**Finding a crystal with a given minimum direct gap among crystals that contain zinc**

Which of 11 crystals that contain zinc has a minimum direct gap of 2.01 eV, within 0.05 eV? We calculate the minimum direct gap with PBE in GPAW, one candidate at a time. All calculations start from structures relaxed beforehand with PBEsol. The following table gives the known mean atomic mass for each candidate.

```
candidate	structure	mean atomic mass (u)
TiZnCl6	R-3	40.74
ZnGeN2	R-3m	41.51
MgZnSe2	P3m1	61.91
ZnS	P6_422	48.72
Zn4Si2GeSnN8	P1	38.82
Zn6Cd2TeSeS6	Pm	63.50
Mg2ZnCdO4	C2/m	36.30
ZnCu2SiS4	I-4	43.60
MgZn5Te2S4	P3m1	61.22
Zn6WTeN8	Pm	50.99
Zn2SiO4	Pbam	31.83
```

We pick candidates with one trend in mind. In earlier results for crystals that contain zinc, a higher mean atomic mass mostly came with a smaller minimum direct gap.

Starting with MgZnSe2, we get a minimum direct gap of 1.67 eV.

That is too low, so the next candidate should have a lower mean atomic mass: Zn6WTeN8, with 50.99 u. It gives 1.38 eV.

Unexpectedly, Zn6WTeN8 lands further from the target than before. The mean atomic mass alone does not decide the result. We keep searching. Since we are below the target, we move to a lower mean atomic mass and try TiZnCl6, with a mean atomic mass of 40.74 u. This gives 1.99 eV.

This is within the tolerance, so this crystal is the one we were looking for.